The question is at which share of Y replaced by Lu the longitudinal speed of sound of YPtSb (half-Heusler) reaches 4.131 km/s, within 0.020 km/s. Calculations with PBEsol in VASP 6.6.1 answer it. Only the settings 0, 25, 50, 75 and 100 % are available for runs.

At 0 %, the first run gives 4.332 km/s.

Run 1 used the outermost setting. The value was above the target. Settings past this end do not exist. The search therefore continues inward with 50 %. This run gives 4.121 km/s.

This matches the target of 4.131 km/s closely enough. The search ends.

Interpolation between the runs places the exact value of 4.131 km/s at about 47.6 %.